**A target effective hole mass among crystals that contain nitrogen**

Among 9 crystals that contain nitrogen, a crystal with an effective hole mass of 0.597 mₑ within 0.030 mₑ is sought. The effective hole mass is calculated for one candidate at a time, with LDA in VASP.

Earlier calculations give the band gap of every candidate, as listed in the following table.

| candidate | structure | band gap (eV) |
|---|---|---|
| LuYGaN3 | P3m1 | 0.8 |
| YAlGaN3 | Cm | 2.2 |
| ScInN2 | P4/mmm | 0.6 |
| Si5GeN8 | Pm | 4.1 |
| GaInN2 | Pmc2_1 | 0.6 |
| Ge5SnN8 | R-3m | 1.5 |
| AgPN2 | I-42d | 2.1 |
| BN | zinc blende | 4.4 |
| ScAlGa2N4 | Pm | 2.8 |

For crystals that contain nitrogen, earlier results indicate that the effective hole mass is mostly larger where the band gap is larger. Candidates are chosen accordingly.

For Ge5SnN8, the first candidate, an effective hole mass of 0.814 mₑ is obtained.

With the result too high, LuYGaN3 is calculated next, as its band gap of 0.8 eV is smaller. The value obtained is 0.590 mₑ.

The target of 0.597 mₑ is met, so this is the crystal that was looked for.